The question is which of these 11 crystals of space group P1 has a band gap of 1.784 eV, within 0.100 eV. The band gap is calculated with r2SCAN in VASP, one candidate at a time.

Earlier calculations already provide the formation energy of all candidates:

\begin{tabular}{lr}
\hline
candidate & formation energy (eV/atom) \\
\hline
Mg5ZnAl4N8 & -1.101 \\
NaLiLa2Hf4O12 & -3.629 \\
Cd4Si3GeAs4P4 & -0.217 \\
TiGe2S2O4 & -1.670 \\
La9Pd5Pt & -0.753 \\
AlGa7In4As6P6 & -0.413 \\
TaV3O10 & -2.617 \\
Li2AlGaTe2Se2 & -0.976 \\
Mg7Zn2CdSe4S6 & -1.350 \\
CdHg4Te4Se & -0.279 \\
Al3Ga3As4P2 & -0.571 \\
\hline
\end{tabular}

Earlier results for crystals of space group P1 show that those with a higher formation energy mostly have a smaller band gap. That guides the choice of the next candidate. The search begins with AlGa7In4As6P6, which gives 0.754 eV. That is too low, so the next pick has a lower formation energy: Mg7Zn2CdSe4S6, with −1.350 eV/atom. It gives 2.764 eV. The straight line through the two most recent results crosses the target at a formation energy of about −0.893 eV/atom. Li2AlGaTe2Se2, at −0.976 eV/atom, is the closest candidate left and gives 2.536 eV. The result is above the target, so I moved to a crystal with a higher formation energy, namely Al3Ga3As4P2 at −0.571 eV/atom. It gives 1.778 eV. With this result inside the tolerance, the search is complete after four runs.